Pressure required for a target Young's modulus in CaF2 (fluorite)

The question here is at which pressure the Young's modulus of CaF2 (fluorite) reaches 150.53 GPa, within 2.00 GPa. Calculations with PET-OMAD-S in UPET are used to answer it. The available settings are limited to 0, 4, 8 and 16 GPa, and no runs are possible between or beyond them.

Starting at 0 GPa, the calculation gives 110.89 GPa. The starting setting sat at the edge of what is available, and the value it produced is too low. That leaves only settings on one side. Running 4 GPa next gives 129.23 GPa. A linear estimate from the last two runs puts the target at about 8.6 GPa. We run the nearest available setting, 8 GPa, and get 133.21 GPa. The last step went the right way but not far enough, so the next run is at 16 GPa, further on. It gives 150.76 GPa. That is within the accepted range of the target, so the search finishes here.